## Determination of the pressure at which InP (zinc blende) attains a target minimum direct gap

The question addressed was at which pressure the minimum direct gap of InP (zinc blende) attains 0.85 eV, within 0.02 eV. It was answered by LDA calculations performed with VASP 6.6.1. For this search, computations are limited to the settings 0, 2, 4 and 6 GPa.

The starting point was 0 GPa, for which 0.59 eV was found. A value below the target was obtained in the first run, which used a setting at one end of the range. The search is therefore continued on the one remaining side, with 4 GPa. The result is 0.86 eV.

The tolerance is met, and the search is concluded with two runs in total. The setting at which exactly 0.85 eV would be obtained is estimated by interpolation at about 3.85 GPa.